A target formation energy among crystals of space group C2

We look among 12 crystals of space group C2 for one whose formation energy is -0.977 eV/atom, to within 0.090 eV/atom. Each candidate is calculated separately with LDA in CP2K 2026.2.

Here is the volume per atom of each candidate, known from earlier calculations:

```
candidate     volume per atom (Å³)
ScInSi2O7                     11.5
Cd2Ge2AsP3                    22.2
Al2Ga4SbAs4P                  22.7
Cd2AsP3                       21.9
In5As3N2                      21.7
V2ZnCdO7                      12.5
Sn2Pb3Te3SeS                  29.0
Mg2Ge2AsP3                    22.1
MgZn3Se2S2                    21.1
Zn2Sn2Sb3P                    27.7
Sc2GaInN4                     10.9
In5As3P2                      26.5
```

The choice is guided by earlier results for crystals of space group C2, in which a larger volume per atom mostly meant a higher formation energy. The first run, for Sn2Pb3Te3SeS, gives -0.370 eV/atom. Since that is too high, we pick a crystal with a smaller volume per atom, namely In5As3P2 at 26.5 Å³. It gives -0.212 eV/atom. In5As3P2 went the wrong way, against the rule of thumb. The volume per atom does not decide everything. We continue. Since that is too high, we pick a crystal with a smaller volume per atom, namely In5As3N2 at 21.7 Å³. It gives -0.114 eV/atom. The result for In5As3N2 moved away from the target, against the rule of thumb. So the volume per atom is not all that counts. The search goes on. Since that is too high, we pick a crystal with a smaller volume per atom, namely V2ZnCdO7 at 12.5 Å³. It gives -2.187 eV/atom. Below target. Next is MgZn3Se2S2, with a larger volume per atom of 21.1 Å³. Result: -0.919 eV/atom. That settles it. This crystal is the one looked for.